# Ionisation energy of films with (010) faces: search for a target value

The aim was to find which of 10 films with (010) faces had an ionisation energy of 7.220 eV, within 0.100 eV. The ionisation energy was calculated for one candidate at a time with revTPSS in VASP. Relaxation of the structures had been done with r2SCAN, ahead of the calculations listed here.

For each candidate the band gap was known from earlier calculations, as listed in the following table.

| candidate | crystal structure | film | band gap (eV) |
|---|---|---|---|
| Sc3AlInN5(010) | Imm2 | 6.7 Å | 0.96 |
| In3AsP2(010) | Imm2 | 18.9 Å | 0.77 |
| ZrHfO4(010) | Pc | 15.7 Å | 3.92 |
| Y2Si2O7(010) | P2_1/c | 16.2 Å | 4.46 |
| KClO3(010) | P2_1/m | 11.2 Å | 5.56 |
| Al2InSb2As(010) | Cm | 8.7 Å | 0.94 |
| Sr2PdO3(010) | Immm | 8.0 Å | 0.23 |
| V2O5(010) | Pmmn | 17.5 Å | 1.07 |
| PbSO3(010) | P2_1/m | 5.3 Å | 3.56 |
| PbTe(010) | NiAs type | 7.7 Å | 0.73 |

Among films with (010) faces, earlier results had shown that the ionisation energy was mostly higher where the band gap was larger. The candidates were picked with this in mind. For PbTe(010), the first candidate, the ionisation energy came out as 4.852 eV. Since the value fell short of the target, ZrHfO4(010), with its larger band gap of 3.92 eV, was taken next, giving 7.246 eV. ZrHfO4(010) met the target of 7.220 eV with 7.246 eV, after two runs.